So for FeCoSi4 (R-3m), we're looking for the biaxial strain in the (0001) plane where the in-plane stress comes out at 6.113 GPa, within 0.600 GPa. The runs are PBE, done in CP2K. We can't pick any setting we like. We can run at -2.4, -1.2, +1.2 and +2.4 %, and only there.

First run: -1.2 %. Result: -2.930 GPa. Right now we are too low. Here is the physics: more stretching needs more tensile stress. That points to +2.4 %. The result is 6.462 GPa. That is close enough to 6.113 GPa. The search is done after two runs.